Among 12 crystals of four elements, the one with a Young's modulus of 225 GPa, within 7 GPa, was sought. The Young's modulus was calculated for one candidate at a time at the PET-OMAD-S level with UPET 0.3.1. The following table lists the candidates together with their mean nearest-neighbour distance, taken from earlier calculations.

```
candidate    structure  mean nearest-neighbour distance (Å)
CdPb2TeSe2        Immm                                2.956
TaVAl2O8            P2                                1.843
GeSn4PbSe6        C2/m                                2.903
Ta6AlGeC4        P-6m2                                2.281
Mg3Cd4Se5S2        R3m                                2.552
MgHg2SeS2        I-4m2                                2.517
AlGa3InAs5          Cm                                2.469
AlGaInAs3           P1                                2.482
Al6AsPN4          P3m1                                2.001
Al2InSb2As        Imm2                                2.608
Al2In3P4N          R3m                                2.309
Li4Au2SnPb         R3m                                2.773
```

Among crystals of four elements, a larger mean nearest-neighbour distance has been found in earlier results to go mostly with a lower Young's modulus, and the selection was guided accordingly.

The calculation for AlGa3InAs5, chosen as the first candidate, yielded 84 GPa. The result lay below the target. Accordingly, a candidate with a smaller mean nearest-neighbour distance was selected, namely TaVAl2O8 (1.843 Å), which gave 225 GPa. This crystal is therefore the one that was sought, and the search was ended.